## Searching among crystals that contain titanium for a given formation energy

Which of 12 crystals that contain titanium has a formation energy of −2.40 eV/atom, to within 0.08 eV/atom? The formation energy is calculated with PBE in the unnamed code, one candidate at a time. Earlier calculations have provided the mean nearest-neighbour distance for every candidate. These are collected in the following table.

| candidate | mean nearest-neighbour distance (Å) |
|---|---|
| TiWO5 (I4mm) | 1.86 |
| SrTi2PbO6 (I-42m) | 2.12 |
| TiAlCo2 (P4/mmm) | 2.53 |
| HfTi3O8 (C2/m) | 1.97 |
| Zr5TiN6 (P-3m1) | 2.26 |
| CaTi2PbSeO5 (Amm2) | 2.04 |
| Ti3Pd5 (P4/mmm) | 2.68 |
| TiTaN2 (Imm2) | 2.17 |
| Ti6WMoC2N2 (C2) | 2.05 |
| TiTa2NbO8 (C2/m) | 2.03 |
| ZrTi2N3 (Immm) | 2.14 |
| TiZn2SnO6 (C2/m) | 1.95 |

Among crystals that contain titanium, a larger mean nearest-neighbour distance has mostly gone with a higher formation energy in earlier results, and this guides which candidate to try. Take TiTaN2 first. Its calculated formation energy is −1.25 eV/atom. That is too high, so we turn to a crystal with a smaller mean nearest-neighbour distance: TiWO5, whose mean nearest-neighbour distance is 1.86 Å. It gives −2.41 eV/atom. This is the crystal that meets the target of −2.40 eV/atom, and we stop after two runs.